Finding the biaxial strain in the (100) plane that gives Si3GeO8 (C2) a chosen density

For Si3GeO8 (C2), the density should reach 2.67 g/cm³, within 0.01 g/cm³. The task is to find the biaxial strain in the (100) plane at which this happens. Each run is a PBEsol calculation in VASP. Runs are possible only at the following settings: -2.4, -1.6, -0.8 and 0 %.

A first run is made at −0.8 %. It gives 2.71 g/cm³.

So far the result is too high. Since stretching a crystal usually lowers its density, the next setting should be 0 %. The run with 0 % gives 2.67 g/cm³.

This value is close enough to 2.67 g/cm³. No further runs are needed.